Search for a given Debye temperature in crystals of the Cu3Au type

Which of 14 crystals of the Cu3Au type reaches a Debye temperature of 273 K, within 10 K? PBEsol calculations in the unnamed code test one candidate at a time.

Earlier calculations give the mean nearest-neighbour distance of each candidate:

\begin{tabular}{lr}
\hline
candidate & mean nearest-neighbour distance (Å) \\
\hline
ThSn3 & 3.314 \\
MnZn3 & 2.636 \\
FeIr3 & 2.649 \\
MnAl3 & 2.698 \\
ThSc3 & 3.293 \\
AgRu3 & 2.713 \\
Cd3Cu & 2.930 \\
NbPt3 & 2.794 \\
PdRu3 & 2.679 \\
VPt3 & 2.736 \\
YAl3 & 2.985 \\
TiPt3 & 2.757 \\
LiCd3 & 3.012 \\
InPt3 & 2.824 \\
\hline
\end{tabular}

For crystals of the Cu3Au type, earlier results suggest that the Debye temperature is mostly lower where the mean nearest-neighbour distance is larger, so the choice follows the mean nearest-neighbour distance.

1. The first candidate, VPt3, gives 356 K.
2. The result is too high. Next comes Cd3Cu, whose mean nearest-neighbour distance is larger (2.930 Å). It gives 181 K.
3. From the last two results, a straight line points to a mean nearest-neighbour distance near 2.828 Å. InPt3 is nearest among those left, with 2.824 Å, and gives 272 K.

This crystal fits the target, so the search stops here.